Target: band gap of InAlN2 (P3m1) equal to 0.947 eV, tolerance 0.010 eV. Variable: strain along [0001] under uniaxial stress. Method: PBE. Program: VASP 6.6.1. Runs are available only at the following settings: -1, 0, +1 and +2 %.

Starting at +2 %, the result is 0.703 eV. Run 1 was made at an extreme setting, and its result was too low. The search therefore continues on one side only, with 0 %. Result: 0.875 eV.

The last two results, joined by a straight line, put the target near -0.8 %. The run is made at -1 %, the closest available setting, and gives 0.953 eV. This is within the tolerance, and the search ends.